Biaxial strain in the (001) plane as a means of fixing the density of HfSiSn2O8 (Cmmm)

Target: a density of 6.747 g/cm³ ± 0.020 g/cm³ for HfSiSn2O8 (Cmmm). Parameter varied: biaxial strain in the (001) plane. Method: revTPSS, VASP 6.6.1. The available settings are limited to -1.5, 0, +1.5 and +3 %, and each run uses one of these.

An initial run at −1.5 % returns 7.179 g/cm³. At this stage the result is too high, and stretching a crystal usually lowers its density. Setting 0 % is therefore run next. It gives 7.035 g/cm³. Estimate (straight line through the last two runs): about +3.0 %. Next run at +3 %, nearest available. Result: 6.745 g/cm³. The result agrees with the target of 6.747 g/cm³ to within the tolerance, so the search is complete after three runs.